Finding the biaxial strain in the (0001) plane that gives HfTi2Mo3N6 (P3m1) the wanted volume per atom

Using r2SCAN in VASP, we look for the biaxial strain in the (0001) plane at which the volume per atom of HfTi2Mo3N6 (P3m1) equals 9.984 Å³ to within 0.020 Å³. Keep in mind that calculations are available only at -1.6, -0.8, 0, +0.8 and +1.6 %, so the answer has to be one of these settings.

We start at 0 % and obtain 10.215 Å³. So far the result is too high. Recall that stretching a crystal usually gives it more volume. Following that, we try -0.8 % next and obtain 10.100 Å³. The linear estimate through the last two runs is about -1.61 %. At -1.6 %, the nearest setting available, the result is 9.984 Å³. That is close enough to the target of 9.984 Å³, and the search ends after three runs.